Finding a crystal with a set formation energy among crystals that contain germanium

The question is which of 9 crystals that contain germanium has a formation energy of -2.198 eV/atom, within 0.090 eV/atom. I answer it by calculating the candidates one after another with WC in SIESTA 5.4.2.

The following table lists the known mean atomic mass for each candidate.

| candidate | structure | mean atomic mass (u) |
|---|---|---|
| Si2GeO6 | C222 | 25.0 |
| ZrGeO4 | P-4m2 | 38.0 |
| ZnGeO2 | Pmc2_1 | 42.5 |
| LiIn2Ge2 | I4_1/amd | 76.4 |
| Mg2ZnGeO4 | R3m | 31.3 |
| Cd2GePbAs4 | I-4 | 100.5 |
| Ge4TeSe2S | Pmm2 | 76.0 |
| Si7Ge | R-3m | 33.7 |
| Ge3TeSeS | Cm | 76.1 |

I used a trend from earlier results for crystals that contain germanium. Those with a higher mean atomic mass mostly also have a higher formation energy.

I started with Si7Ge. Its formation energy comes out as 0.007 eV/atom.

The value is above the target. I therefore chose Si2GeO6, with its lower mean atomic mass of 25.0 u, and got -2.252 eV/atom.

This is the crystal I was looking for, so the search ends after two runs.